In-plane stress of Ti4CN3 (Cmmm) and the biaxial strain in the (100) plane required for a given value

Calculations with AM05 in SIESTA are carried out at several values of the biaxial strain in the (100) plane until the in-plane stress of Ti4CN3 (Cmmm) lies within 0.6 GPa of 3.5 GPa. Runs can be performed only at -1, -0.5, +0.5 and +1 %.

At −0.5 %, the starting point, the result is −3.1 GPa. Given that more stretching needs more tensile stress, a value that is too low points towards +1 %. The run at that setting gives 6.0 GPa.

A straight line through the last two runs reaches the target at about +0.59 %. The nearest available setting, +0.5 %, gives 3.1 GPa. That result lies within the tolerance, and the search is complete.